# Biaxial strain in the (0001) plane required for a target minimum direct gap of GaAlN2 (P3m1)

The biaxial strain in the (0001) plane is sought at which GaAlN2 (P3m1) has a minimum direct gap of 2.78 eV within 0.02 eV. Each run is a PBEsol calculation in FLEUR. Calculations are available only at -2, -1, 0, +1 and +2 %.

First run: +2 %, with 2.59 eV. With the first run at an extreme setting giving too low a value, the search can continue on one side only. It continues with +1 %, which gives 2.77 eV. The result is within the tolerance, so the search stops here, after two runs.